For Fe2Ni (I4/mmm), which thickness of a film with (001) faces brings the net spin moment per atom to 1.99 μB, within 0.01 μB? We calculate it with PW91, using FLEUR. We used structures already relaxed with PBE and did not relax them again. Only 5.5, 11.1, 16.6 and 22.2 Å are possible settings for a run here.

Run one, at 5.5 Å: 2.11 μB.

The first run used an end of the available range and gave a value above the target. Only settings on one side remain, so 11.1 Å is run next. It gives 1.99 μB.

That is inside the tolerance. No further runs are needed.